The target is an elastic constant C13 of 110.72 GPa, within 7.00 GPa. There are 9 crystals that contain oxygen to choose from. Each is calculated in turn with PET-OMAD-S in UPET. Earlier calculations give the volume per atom of each candidate. The table lists these values.

| candidate | structure | volume per atom (Å³) |
|---|---|---|
| HfSiO4 | I4_1/amd | 10.72 |
| ReWO6 | P4/mbm | 13.35 |
| Ba3In2O5F2 | I4/mmm | 16.57 |
| Ti3Mo3C2O4 | P-3m1 | 10.03 |
| In2O3 | R-3m | 26.44 |
| LaYO3 | P-6m2 | 20.67 |
| RhO2 | rutile | 10.25 |
| Rb2IBrO6 | R3m | 18.12 |
| NaMo3O9 | P6/mmm | 13.77 |

We choose candidates using a trend in earlier results for crystals that contain oxygen. In these, the elastic constant C13 is mostly lower when the volume per atom is larger.

The first candidate is ReWO6. Its elastic constant C13 comes out at 25.15 GPa.

This is too low, so the next candidate has a smaller volume per atom: Ti3Mo3C2O4, with 10.03 Å³. It gives 217.82 GPa.

By a linear estimate, the target needs a volume per atom of about 11.88 Å³. Among the remaining crystals, HfSiO4 is closest at 10.72 Å³. Its result is 147.35 GPa.

The screening stops here with no hit. By the guiding rule and the data so far, the volume per atom of the wanted crystal should lie between 10.72 Å³ and 13.35 Å³. Among the untried candidates, none has a volume per atom in this window. The closest value came from HfSiO4: 147.35 GPa.